**AlN (rock salt): solving for the thickness of a film with (001) faces that yields a given electron affinity**

Goal of this workflow: an electron affinity of 1.128 eV (within 0.003 eV) for AlN (rock salt), reached by adjusting the thickness of a film with (001) faces. Each run is an HSE06@PBE calculation in GPAW. We started from structures that had been relaxed with r2SCAN. Only the following settings are available for runs: 6.1, 10.1, 14.2 and 18.2 Å.

To begin, we calculate at 6.1 Å. The result is 1.352 eV. With the first run at the end of the range already too high, every remaining candidate lies on one side. The workflow picks 10.1 Å and obtains 1.159 eV.

We keep going the same way, now to 14.2 Å, since the last step did not reach the target. The result is 1.128 eV. That is close enough to 1.128 eV, and the search ends after three runs.